Setting the minimum direct gap of BaTiO3 (cubic perovskite): a search over shear strain between [001] and [110]

Target: a minimum direct gap of 3.02 eV for BaTiO3 (cubic perovskite), within 0.01 eV. Variable: shear strain between [001] and [110]. Method: G0W0@PBE in ABINIT 10.8.3. Before these calculations, all structures had been relaxed with PBEsol. Runs are available only at 0, +1.5, +3 and +4.5 %.

Run 1 at 0 % yields 3.19 eV.

Run one sat at the edge of the available settings and came out too high. With one side left to search, +3 % is next. Result: 3.02 eV.

This meets the target of 3.02 eV within tolerance, so no further runs are needed.